Screening crystals with the zinc-blende structure by their minimum direct gap

Our question is which of 9 crystals with the zinc-blende structure has a minimum direct gap equal to 3.97 eV, within a tolerance of 0.20 eV. We answer it by calculating one candidate at a time, with GLLB-SC in GPAW. It should be mentioned that the crystal structures were taken from an earlier relaxation with r2SCAN.

The table below gives the mean atomic mass of each candidate, which is known in advance.

```
candidate,mean atomic mass (u)
BP,20.9
AlP,29.0
AlAs,51.0
BSb,66.3
AlN,20.5
ZnO,40.7
GaAs,72.3
AlSb,74.4
BN,12.4
```

Among crystals with the zinc-blende structure, a higher mean atomic mass has mostly gone together with a smaller minimum direct gap in earlier results. This helps us decide which candidate to try next.

To begin with, we calculate ZnO and find a minimum direct gap of 2.18 eV.

The result falls short of the target. Following the rule of thumb, we move to a lower mean atomic mass and calculate BP, whose mean atomic mass is 20.9 u. The result is 4.10 eV.

This crystal meets the target within the tolerance, which concludes the search.